In2SeS (R3m): finding the number of layers that gives the wanted band gap

For In2SeS (R3m), which number of layers gives a band gap of 0.51 eV? A result within 0.05 eV counts. We find out with rVV10 in the unnamed code. Keep the available settings in mind. They are 1, 2, 3 and 4 layers, and nothing in between.

The first try is at 1 layer, and it gives 1.41 eV.

The first run sat at one end of the settings, and the value was too high. There is nowhere to go but the other way. So the next run uses 3 layers, which gives 0.62 eV.

Right direction, not far enough. We continue to 4 layers and get 0.50 eV.

Target met: 4 layers gives 0.50 eV. In total we made three runs.

The table below lists all of these runs, in the order they were made.

<table>
<tr><th>layers</th><th>band gap (eV)</th></tr>
<tr><td>1</td><td>1.41</td></tr>
<tr><td>3</td><td>0.62</td></tr>
<tr><td>4</td><td>0.50</td></tr>
</table>